Identification of a crystal with a given volume per atom among crystals that contain tungsten

Among 15 crystals that contain tungsten, we seek a crystal whose volume per atom equals 16.7 Å³ to within 0.2 Å³. Candidates are calculated one after the other with SevenNet-l3i5, using SevenNet. The candidates are listed below with their mean atomic mass, which is known beforehand.

```
candidate	structure	mean atomic mass (u)
ZrTiW2Si4	Pm	77.4
TaWMo2Si8	Cmm2	65.1
NbWCN	Cm	75.7
ZrAlWC	P-3m1	78.5
WC	P6_3mc	97.9
WMo2C3	P-6m2	68.6
WMo	CsCl type	139.9
TaW2	Fmmm	182.9
Ti2VWO8	Cmmm	38.2
ZrVWC2	R3m	70.0
HfWCN	P4/mmm	97.1
WN	wurtzite	98.9
Cr2WMoN4	P3m1	55.0
AgW	Pmma	145.9
WP	WC type	107.4
```

For crystals that contain tungsten, previous calculations indicate that the volume per atom is mostly larger where the mean atomic mass is higher. The candidates are selected on this basis.

The first calculation, for ZrAlWC, yields a volume per atom of 15.5 Å³. The result falls short of the target. The next candidate is therefore WC, whose mean atomic mass is higher at 97.9 u. Its result is 12.6 Å³. The rule of thumb fails for WC, whose result moved away from the target. Factors other than the mean atomic mass evidently contribute, and further candidates are examined. Being below the target, the result points to a crystal with a higher mean atomic mass. For AgW, with 145.9 u, the calculation gives 16.6 Å³. With this result the search among the crystals is complete, after three runs.